The question here is which of 11 crystals of space group P3m1 that contain selenium has a shear modulus of 17.0 GPa, within 0.6 GPa. We calculate the shear modulus for one candidate at a time, using SevenNet-0 in SevenNet 0.13.0. From earlier calculations, the formation energy of each candidate is already known. The values are listed below.

| candidate | formation energy (eV/atom) |
|---|---|
| MgZnSeS | -1.026 |
| Mg3TeSeS | -1.154 |
| MgZn5Se3S3 | -0.853 |
| Cd8Te4SeS3 | -0.531 |
| Ni2SeS | -0.347 |
| Cd6TeSeS4 | -0.594 |
| MgZn5Cd2Se8 | -0.747 |
| Cd2TeSe | -0.544 |
| CdSn2Te2Se | -0.369 |
| Zn2SeS | -0.752 |
| Zn4TeSe2S | -0.648 |

In crystals of space group P3m1 that contain selenium, as earlier results show, the shear modulus mostly decreases as the formation energy becomes higher. This served as our guide in the search.

The first candidate is Cd2TeSe, and its shear modulus comes out as 9.2 GPa.

The result is below the target. We therefore pick MgZn5Se3S3, whose formation energy is lower at -0.853 eV/atom, and obtain 24.3 GPa.

A straight-line estimate through the latest two results gives a formation energy of about -0.704 eV/atom. Of the candidates not yet calculated, MgZn5Cd2Se8 lies nearest, at -0.747 eV/atom, and yields 17.2 GPa.

Since this crystal meets the target, we stop here.